At which share of In replaced by Ga does the formation energy of In4SbP3 (P-43m) reach -0.142 eV/atom, within 0.007 eV/atom? LDA calculations in VASP 6.6.1 are used to find out. Runs are available only at 0, 25, 50, 75 and 100 %.

We begin at 100 % and obtain -0.281 eV/atom.

The starting run, at the edge of the range, returned a value below the target. This leaves settings on a single side. The run with 75 % follows and yields -0.229 eV/atom.

The last two results, joined by a straight line, point to about 33 %. We run the nearest available setting, 25 %, and obtain -0.164 eV/atom.

From the last two runs, a straight line places the target at roughly 8 %, so the nearest available setting, 0 %, is run next and gives -0.143 eV/atom.

The value falls inside the tolerance, and the search ends here.

The table below lists all runs described above in the order in which they were made.

| share replaced (%) | formation energy (eV/atom) |
|---|---|
| 100 | -0.281 |
| 75 | -0.229 |
| 25 | -0.164 |
| 0 | -0.143 |